## Adjustment of share of Ti replaced by Ta to reach a target lattice parameter a in TiSi (Pnma)

The aim is to determine at which share of Ti replaced by Ta the lattice parameter a of TiSi (Pnma) reaches 6.5312 Å, within 0.0010 Å. This is addressed with calculations at the MACE-MPA-0 level in MACE. Calculations are available only at 0, 6.25, 12.5 and 25 %.

At 25 %, the starting point, the calculation gives 6.5527 Å. A value that is too high at the very edge of the range leaves only one direction open. Accordingly, 6.25 % is tried next, with a result of 6.5387 Å. The result approached the target without reaching it, so the search continues in the same direction. At 0 % the value is 6.5313 Å. This lies within the tolerance, and no further runs are required.